### Screening crystals that contain zirconium for a target band gap

We look for a crystal with a band gap of 2.24 eV, within 0.10 eV, among 15 crystals that contain zirconium. Each candidate is calculated separately with PBE, using VASP 6.6.1.

Previous calculations supply the formation energy of all candidates, as shown in the table below.

```
candidate            formation energy (eV/atom)
Zr2HfTi2O10 (R-3m)                       −3.140
ZrSiSe (P4/nmm)                          −1.092
Zr2InSe3 (P-3m1)                         −1.008
Zr2Cd (I4/mmm)                           −0.123
ZrTi2Pb3O9 (P4/mmm)                      −2.340
Zr2PtSnS8 (C2/m)                         −0.902
RbLaZr2O6 (P4/mmm)                       −3.194
ZrVW (Imma)                              −0.088
ZrSiO4 (Pmma)                            −2.988
ZrGeO4 (Cmmm)                            −2.439
ZrSn2Pb3O9 (Cmm2)                        −1.756
Zr2HfO6 (I4/mmm)                         −3.418
ZrHfTi2O8 (Imm2)                         −3.239
ZrTaSiC (P4/mmm)                         −0.227
ZrTaC2 (Fd-3m)                           −0.834
```

Among crystals that contain zirconium, a higher formation energy has mostly gone together with a smaller band gap in earlier results, and the search uses this as a guide.

The first calculation, for ZrGeO4, yields a band gap of 1.30 eV. Since the last result is too low, ZrHfTi2O8 is chosen next for its lower formation energy of −3.239 eV/atom. The calculation gives 2.31 eV. This is the crystal the search was looking for, so no further candidates need to be checked.